Choosing one of the crystals of space group Amm2 by its electronic permittivity

I tried to identify which of 10 crystals of space group Amm2 has an electronic permittivity matching 2.843 within 0.300. For this I ran PBEsol calculations in Quantum ESPRESSO 7.5, one candidate at a time.

Earlier calculations give the minimum direct gap for every candidate. I list them below.

| candidate | minimum direct gap (eV) |
|---|---|
| Al2Ga2AsP3 | 1.3 |
| Ba2HfTiO6 | 3.1 |
| HfSi3C4 | 1.6 |
| PbTiO3 | 2.3 |
| Ba2ScNbO6 | 1.5 |
| Ba2TiSnO6 | 2.6 |
| Sr2ZrTiO6 | 3.1 |
| Ag5PS4Cl2 | 1.6 |
| Mg4H7F | 4.6 |
| NaLiMg2F6 | 6.9 |

For crystals of space group Amm2, earlier results suggest that the electronic permittivity is mostly lower when the minimum direct gap is larger. I used this rule to pick candidates. I started with Ba2HfTiO6, which gave 5.084. Since the result was above the target, I moved to a larger minimum direct gap and tried Mg4H7F (4.6 eV), which gave 3.705. The value was too high. I therefore picked NaLiMg2F6, with a larger minimum direct gap of 6.9 eV, and got 2.034. In the end, the search gave no crystal in the range I needed. My results and the search rule placed the wanted minimum direct gap between 4.6 eV and 6.9 eV, and none of the candidates still open to me has a value there. The nearest result I obtained belongs to NaLiMg2F6, with 2.034.